Among 13 crystals of four elements, the one with a maximum zone-centre phonon frequency without LO shift of 736 cm⁻¹ is to be found, to within 20 cm⁻¹. The candidates are calculated one at a time in CP2K 2026.2 with PBE.

Before the search is started, the known values of volume per atom for the candidates are listed, taken from earlier calculations.

| candidate | volume per atom (Å³) |
|---|---|
| Ti2Pt2SiGe (P-4m2) | 17.541 |
| ZnCdSeS (Pmm2) | 24.957 |
| ScCuTeO (Pmm2) | 18.668 |
| ZnSnSbP (Pmm2) | 28.054 |
| ScBiTeO2 (I4mm) | 18.811 |
| AlIn3Sb2P2 (R3m) | 29.938 |
| Sr2TiSnO6 (I4/m) | 13.152 |
| VGaSb4Se10 (Cm) | 29.897 |
| Al4BiSbP2 (Pmm2) | 25.792 |
| AuSnTeSe (R3m) | 25.876 |
| Sr2ZrHfO6 (Fm-3m) | 14.374 |
| HfSi2SnO8 (Pmmm) | 10.500 |
| TaNbCN (P4/mmm) | 10.914 |

Earlier results for crystals of four elements show that those with a larger volume per atom mostly have a lower maximum zone-centre phonon frequency without LO shift. This is used to guide the choice of the next candidate.

1. The search is started with AlIn3Sb2P2. Its maximum zone-centre phonon frequency without LO shift comes out as 323 cm⁻¹.
2. The value is too low. The next candidate is therefore Ti2Pt2SiGe, whose volume per atom of 17.541 Å³ is smaller, and 329 cm⁻¹ is found for it.
3. The result lies below the target. For this reason HfSi2SnO8 is taken next, as its volume per atom is smaller (10.500 Å³). A value of 882 cm⁻¹ is obtained.
4. The next candidate is chosen with a straight line through the last two results, which meets the target at a volume per atom of about 12.359 Å³. This is closest to Sr2TiSnO6 (13.152 Å³), which gives 735 cm⁻¹.

This crystal is therefore the one that was looked for, and the search is complete.